The objective is a band gap of 1.45 eV for TiSiC2 (P3m1), to within 0.02 eV, by adjusting the biaxial strain in the (0001) plane. Each run is an HSE06 calculation in VASP 6.6.1. The calculations were performed on structures that had been relaxed beforehand with PBE. Only the following settings can be evaluated: -2.4, -1.2, 0, +1.2 and +2.4 %.

An initial run is made at 0 % and gives 1.69 eV. The result lies above the target. To establish the direction, a second run is carried out at -1.2 %, which yields 1.64 eV. The last step went in the right direction but not far enough. The next run, at -2.4 %, gives 1.46 eV. The result is close enough to the target, and the search stops after three runs.

The runs described above are listed below in the order in which they were made.

\begin{tabular}{lr}
\hline
strain (\%) & band gap (eV) \\
\hline
0 & 1.69 \\
-1.2 & 1.64 \\
-2.4 & 1.46 \\
\hline
\end{tabular}